The target is a density of 8.314 g/cm³, with a tolerance of 0.200 g/cm³. The candidates are 13 crystals of space group P3m1. The density comes from PBE calculations in SIESTA, one crystal at a time. The mean atomic mass is available for all candidates before the search. The list follows.

```
candidate    mean atomic mass (u)
MgZn5Pb2Te8                 111.7
La2MgAu2Sn                  135.8
Mg6TeSeS4                    40.1
Al2GaP3                      36.1
AlGaAuP3                     64.4
ScAlN2                       25.0
ScCuS2                       43.2
Sc5BN6                       26.6
ZnPbTeSe                    119.8
YScO3                        36.4
TiSi2C3                      23.3
CrMoN2                       44.0
CdPdPtSb                    133.9
```

Earlier results for crystals of space group P3m1 show that a higher mean atomic mass mostly goes with a higher density. This guides the choice of candidates.

The first run is for AlGaAuP3. Its density is 5.007 g/cm³. This is too low. A crystal with a higher mean atomic mass is next: ZnPbTeSe, with 119.8 u. It gives 5.997 g/cm³. Below the target. The search turns to La2MgAu2Sn, whose mean atomic mass is 135.8 u, a higher value. Its result is 8.438 g/cm³. This crystal is the match. The search took three runs.